Identification of a crystal with a given transverse speed of sound from among crystals of space group Cmmm that contain boron

From 8 crystals of space group Cmmm that contain boron, a crystal is to be identified whose transverse speed of sound is 3.061 km/s, within 0.100 km/s. The transverse speed of sound is obtained one candidate at a time from PET-OMat-S calculations in UPET 0.3.1. For each candidate, the volume per atom has already been calculated. The values are as follows.

```json
[
  {"candidate": "ZrTiNb2B8", "volume per atom (Å³)": 9.39},
  {"candidate": "AlInCo4B4", "volume per atom (Å³)": 9.73},
  {"candidate": "Mg3FeB8", "volume per atom (Å³)": 8.92},
  {"candidate": "AlInFe4B4", "volume per atom (Å³)": 9.79},
  {"candidate": "ZrTi2NbB8", "volume per atom (Å³)": 9.21},
  {"candidate": "AlMo2B2", "volume per atom (Å³)": 11.10},
  {"candidate": "ThFeB4", "volume per atom (Å³)": 10.40},
  {"candidate": "AlRe2B2", "volume per atom (Å³)": 10.76}
]
```

The choice is guided by earlier results for crystals of space group Cmmm that contain boron: where the volume per atom is larger, the transverse speed of sound mostly takes a smaller value.

The first candidate is AlInFe4B4, whose transverse speed of sound comes out as 3.399 km/s.

To lower the result, the search moves to a larger volume per atom: AlRe2B2, with 10.76 Å³, gives 3.085 km/s.

This crystal therefore satisfies the condition, and the search ends after two runs.